## Finding the biaxial strain in the (0001) plane that gives MgZn3O4 (P3m1) a chosen in-plane stress

I tried to determine the biaxial strain in the (0001) plane at which MgZn3O4 (P3m1) reaches an in-plane stress of -1.936 GPa, allowing a deviation of 0.200 GPa. All runs were done with rigid-ion Morse in LAMMPS. Runs were possible only at -1, -0.5, +0.5 and +1 %, so I had to choose from these values.

I started at +1 % and got 1.545 GPa.

Because more stretching needs more tensile stress, and my value was too high, I tried +0.5 % next and obtained 0.810 GPa.

A linear estimate from the last two runs put the target at about -1.37 %. I could not use that value exactly, so I ran -1 % instead and obtained -1.846 GPa.

Because this result is within the tolerance of the target, I did not need any further runs.

Here are all the runs described above, in the order in which I carried them out.

| strain (%) | in-plane stress (GPa) |
|---|---|
| 1 | 1.545 |
| 0.5 | 0.810 |
| -1 | -1.846 |